This memo describes a search among 11 crystals that contain zinc for a crystal whose minimum direct gap is 1.06 eV, within 0.07 eV. Each candidate is calculated in turn with SCAN in GPAW 26.7.0.

Previous calculations provide the volume per atom for all candidates, summarised here.

| candidate | structure | volume per atom (Å³) |
|---|---|---|
| ZnO | zinc blende | 11.72 |
| ZnCdTe2 | P3m1 | 31.16 |
| ZnO | rock salt | 9.67 |
| LiZnP | half-Heusler | 15.37 |
| ZnTe | zinc blende | 27.94 |
| CdZnS2 | P-4m2 | 22.04 |
| Zn2TeSe | P3m1 | 25.21 |
| ZnCdSe2 | P3m1 | 25.40 |
| KZnP | P-6m2 | 23.97 |
| Ca3ZnO4 | Imm2 | 15.11 |
| KZnAs | P-6m2 | 26.05 |

Among crystals that contain zinc, a larger volume per atom has mostly gone together with a smaller minimum direct gap in earlier results, and the search uses this to choose the next candidate.

We start with Ca3ZnO4, which gives 2.70 eV. This is too high, so the next candidate has a larger volume per atom: ZnTe, whose volume per atom is 27.94 Å³. It gives 1.65 eV. The result is above the target. We therefore move to a crystal with a larger volume per atom, namely ZnCdTe2 (31.16 Å³), which gives 1.08 eV. That value is close enough to 1.06 eV, so this crystal is the one sought, found after three runs.